The study searches 14 crystals that contain indium for one with a formation energy of -1.71 eV/atom, within 0.10 eV/atom. We compute the formation energy for one candidate after another, using PBEsol in SIESTA 5.4.2.

Previous calculations supply the volume per atom for each candidate, listed here.

| candidate | structure | volume per atom (Å³) |
|---|---|---|
| Al5InP4N2 | Pm | 17.7 |
| LiInO2 | Cmmm | 13.5 |
| YGa2InO6 | P-3m1 | 12.1 |
| Ga3InN4 | P-43m | 12.5 |
| Ga2In4Sb3As3 | C2 | 29.7 |
| Lu3InC | Pm-3m | 21.0 |
| In8CdAu | C222 | 25.4 |
| ScInO3 | P2/m | 11.8 |
| TaInO4 | P2/c | 12.2 |
| InCu9Sn2 | P2 | 14.0 |
| InNiSn | half-Heusler | 19.5 |
| YSc2InN4 | P2/m | 12.4 |
| InAg | CsCl type | 20.3 |
| In2GeTe4 | I-4m2 | 30.2 |

Earlier work on crystals that contain indium shows the formation energy mostly rising together with the volume per atom, so candidates with a larger volume per atom are expected to have a higher formation energy.

1. The search starts with TaInO4 and yields -2.48 eV/atom.
2. The result falls short of the target. We therefore pick Al5InP4N2, whose volume per atom is larger at 17.7 Å³, and obtain -0.59 eV/atom.
3. From a linear estimate, the target lies at a volume per atom of about 14.4 Å³. Among the candidates left, InCu9Sn2 is closest with 14.0 Å³, giving 0.09 eV/atom.
4. Against expectation from the volume per atom, the value for InCu9Sn2 lies further from the target. We carry on with the search. Since the value lies above the target, we choose a smaller volume per atom and calculate Ga3InN4 (12.5 Å³), which gives -0.55 eV/atom.
5. The result exceeds the target. We therefore pick YSc2InN4, whose volume per atom is smaller at 12.4 Å³, and obtain -1.65 eV/atom.

The search therefore ends with this crystal after five runs.